The share of Ge replaced by Si required for a target lattice parameter c of SrEuGe4 (I-4m2)

At which share of Ge replaced by Si does the lattice parameter c of SrEuGe4 (I-4m2) reach 13.65 Å, within 0.05 Å? PET-OMat-S calculations in UPET answer this. Calculations are available only at the following settings: 0, 25, 50, 75 and 100 %.

A first run is made at 75 %. It gives 13.83 Å. Since the value is too high and its trend unknown, a second run is made at 25 %. It yields 14.43 Å.

By a linear estimate, the target lies at about 90 %. The next run uses the nearest available setting, 100 %, and gives 13.64 Å. With this value inside the tolerance, the search is complete after three runs.